### Screening of crystals of three elements for effective hole mass

Among 10 crystals of three elements, a crystal is sought whose effective hole mass equals 1.721 mₑ, within 0.060 mₑ. Each candidate is calculated in turn with LDA in Quantum ESPRESSO.

Each candidate's minimum direct gap, from earlier calculations, appears in the table below.

<table>
<tr><th>candidate</th><th>structure</th><th>minimum direct gap (eV)</th></tr>
<tr><td>GaAlSb2</td><td>P-4m2</td><td>0.52</td></tr>
<tr><td>SiSe2O6</td><td>P2_1/c</td><td>4.32</td></tr>
<tr><td>ScInN2</td><td>P4/mmm</td><td>1.01</td></tr>
<tr><td>TaCoSn</td><td>half-Heusler</td><td>1.49</td></tr>
<tr><td>Mg4CdO5</td><td>Immm</td><td>2.99</td></tr>
<tr><td>Al3Sb2P</td><td>I-4m2</td><td>0.81</td></tr>
<tr><td>Li2GeN2</td><td>I4/mmm</td><td>2.15</td></tr>
<tr><td>Al3InP4</td><td>P-4m2</td><td>1.42</td></tr>
<tr><td>NbCoSi</td><td>half-Heusler</td><td>1.09</td></tr>
<tr><td>Ga5AsP4</td><td>R3m</td><td>1.27</td></tr>
</table>

For crystals of three elements, earlier results indicate that the effective hole mass is mostly larger where the minimum direct gap is larger. This trend guides the choice.

The search starts with Al3Sb2P, whose effective hole mass is found to be 0.212 mₑ. This is too low, so a crystal with a larger minimum direct gap comes next: Mg4CdO5, whose minimum direct gap is 2.99 eV. It gives 1.700 mₑ. In total two runs were needed to find the crystal that was looked for.